# The mean nearest-neighbour distance of NiAgAsCl (R3m) as a function of biaxial strain in the (0001) plane

The task is to find the biaxial strain in the (0001) plane that brings the mean nearest-neighbour distance of NiAgAsCl (R3m) to 2.3871 Å within 0.0004 Å. To this end, calculations were performed with PBEsol in VASP. Only the settings -1.5, -0.75, 0, +0.75 and +1.5 % are open to calculation in the present work.

The initial run was made at 0 % and produced 2.3910 Å.

It is established that stretching a crystal usually moves its atoms apart. Given that the value so far is too high, the next setting to examine is -0.75 %, and its result is 2.3890 Å.

On a straight-line estimate through the last two results, the target lies at about -1.46 %. The next run was therefore made at -1.5 %, the nearest possible setting, and gave 2.3871 Å.

This value agrees with the target of 2.3871 Å within the tolerance, and the search ends here.